## Screening crystals of two elements for a target Debye temperature

For 13 crystals of two elements, the Debye temperature is calculated with PBE in VASP, candidate by candidate, until one reaches 379.0 K within 20.0 K. For each candidate, the mean nearest-neighbour distance is already known from earlier calculations:

```
candidate   structure  mean nearest-neighbour distance (Å)
Sn5C3           P-43m                                2.352
Si3N4           Fd-3m                                1.816
ScBi        rock salt                                3.017
FeCu3          P4/mmm                                2.542
Be5Pt           F-43m                                2.229
NiPd             Pmmn                                2.549
In2O3            R-3c                                2.158
SrB6            Pm-3m                                1.903
PdS          P4_2/mmc                                2.344
CoSi2          I4/mmm                                2.338
LuAl3      Cu3Au type                                2.964
MnS         rock salt                                2.548
Si3P4            P6_3                                2.253
```

Earlier results for crystals of two elements show that those with a larger mean nearest-neighbour distance mostly have a lower Debye temperature. The search uses this to choose the next candidate.

Calculation of CoSi2 comes first and gives 544.4 K.

With the value too high, MnS follows, with a larger mean nearest-neighbour distance of 2.548 Å. It yields 389.9 K.

The result is close enough to the target, and the search stops at this crystal.